In this exercise we look among 14 crystals of space group C2/c for one with a band gap of 1.258 eV, within 0.200 eV. The band gap is calculated for one candidate at a time with LDA in GPAW 26.7.0. Before these calculations, all structures were relaxed with a different method, r2SCAN.

The following table shows the known mean atomic mass of all candidates.

| candidate | mean atomic mass (u) |
|---|---|
| LuScSi2O7 | 35.28 |
| AlCuAg2 | 76.57 |
| Li7VAs4 | 33.27 |
| KFeSe2 | 63.22 |
| Al2SiO5 | 20.26 |
| ZnSi2SnO6 | 33.63 |
| MgSiO3 | 20.08 |
| SiO2 | 20.03 |
| CdSi2SnO6 | 38.33 |
| YNbO4 | 40.97 |
| V2O5 | 25.98 |
| KSbS2 | 56.24 |
| SbO2 | 51.25 |
| BaCaPdO3 | 55.30 |

For crystals of space group C2/c, earlier results suggest that a higher mean atomic mass mostly goes with a smaller band gap. This trend helps us decide which candidate to try next. As a first candidate we take YNbO4, which gives 3.620 eV. Too high. A crystal with a higher mean atomic mass should bring us closer, so we try KSbS2 with 56.24 u, which gives 1.410 eV. That makes this crystal the one sought, and no further candidates need to be checked.